## Which of the crystals of three elements has the wanted mean nearest-neighbour distance

Task: among 16 crystals of three elements, find one with a mean nearest-neighbour distance of 3.291 Å, within 0.050 Å. The mean nearest-neighbour distance is calculated one candidate at a time with PBE+SOC in the unnamed code. Candidates with their known mean atomic mass:

```
candidate     structure  mean atomic mass (u)
NaLiTe           P4/nmm                    53
Zr3TiO8           I-42m                    37
Y6MgAg            P-6m2                    83
HfTi2N3          P2_1/m                    53
NaAuCl2            P3m1                    73
LiNbO2         P6_3/mmc                    33
TiNiSi     half-Heusler                    45
TaMo2N3           P-3m1                    69
NaAgTe           P4/nmm                    86
Y6ZnAg            P-6m2                    88
HfTi2N3           P-3m1                    53
Ca2SeS            P-6m2                    48
Si3GeC2            P3m1                    30
AlGaO3              R32                    29
LaAgO2             R-3m                    70
TiSiC2           P6_3mc                    25
```

For crystals of three elements, a higher mean atomic mass has mostly come with a larger mean nearest-neighbour distance in earlier results, and the choice uses this.

To begin, Si3GeC2 was calculated. It gives 1.986 Å. Too low. A crystal with a higher mean atomic mass comes next: NaAgTe, at 86 u. It gives 3.034 Å. The last result is below the target, so the search moves to a higher mean atomic mass. Y6ZnAg, with 88 u, gives 3.276 Å. This is the crystal that was looked for.